The task is to find the biaxial strain in the (110) plane at which MnFeNi6 (P4/mmm) has a volume per atom of 11.09 Å³, allowing a deviation of 0.03 Å³. To do so, we perform calculations with PBEsol in VASP. The available settings are limited to 0, +1.2, +2.4 and +3.6 %, and the answer must be sought among these.

The first run, at 0 %, gives 10.72 Å³.

The value so far is too low. We know that stretching a crystal usually gives it more volume, so the next setting to try is +1.2 %. It gives 10.90 Å³.

A straight line through the last two results reaches the target at about +2.5 %. The nearest available setting is +2.4 %, which gives 11.08 Å³.

The result meets the target of 11.09 Å³ within the tolerance, and no further runs are needed.